Candidates from crystals of space group I4/mmm with a required bulk modulus

The question here is which of 15 crystals of space group I4/mmm has a bulk modulus of 121 GPa, within 8 GPa. The bulk modulus is calculated one candidate at a time with PBEsol in VASP 6.6.1.

The table below gives the volume per atom of the candidates, as obtained in earlier calculations.

| candidate | volume per atom (Å³) |
|---|---|
| Ga2InN3 | 10.615 |
| Cs3Rb2I3Br2 | 49.516 |
| K5Sr2Bi3 | 42.799 |
| Mg2ZnN2 | 11.850 |
| CsAuCl3 | 29.025 |
| TiW2 | 15.612 |
| Zn2CdBr4F2 | 24.397 |
| Cs2SnBr2Cl4 | 32.278 |
| Sr2WO4 | 13.951 |
| ZrPd2 | 16.746 |
| AgAuSn | 19.691 |
| CaPd2Ge2 | 18.386 |
| K2PtH4 | 17.816 |
| Li2PtH4 | 9.107 |
| Na2PtH4 | 12.784 |

For crystals of space group I4/mmm, previous results indicate that the bulk modulus is mostly lower where the volume per atom is larger. This trend is used to choose candidates.

The search begins with K5Sr2Bi3. Its calculated bulk modulus is 15 GPa. The result lies below the target. We therefore move to a smaller volume per atom and calculate Zn2CdBr4F2 (24.397 Å³), which yields 38 GPa. This is too low, so a crystal with a smaller volume per atom is next: Mg2ZnN2, whose volume per atom is 11.850 Å³. It gives 118 GPa. Since this is within the tolerance of the target, no further crystals need to be examined.